**Picking one of the crystals that contain tellurium by its volume per atom**

Question: which of 11 crystals that contain tellurium reaches a volume per atom of 22.5 Å³, within 0.5 Å³? Candidates are taken one by one and calculated with PBE in VASP.

Below, the candidates are listed with their known mean atomic masses.

```
candidate	structure	mean atomic mass (u)
Ga4TeSeS2	Pm	68.7
ZnCr2Te4	spinel	97.1
HoTe	rock salt	146.3
Fe4Te3S	I4mm	79.8
Ba6GeTeN2	P-6m2	105.2
Y2SbTe2S	P-3m1	97.8
Be4TeS7	F-43m	32.3
Ge6TeSe2S3	P4/mmm	68.1
TeSeO6	Pmma	37.8
ZnCd3PbTe4Se	C222	119.9
Ir3TeSe5	Cm	122.1
```

To choose among the candidates, we use what earlier results show for crystals that contain tellurium: a higher mean atomic mass mostly comes with a larger volume per atom.

First calculated: TeSeO6, giving 13.9 Å³. The value falls short, so the next choice is Fe4Te3S, with a higher mean atomic mass of 79.8 u. It comes out at 22.2 Å³. So this crystal meets the target 22.5 Å³, and no further candidates need to be checked.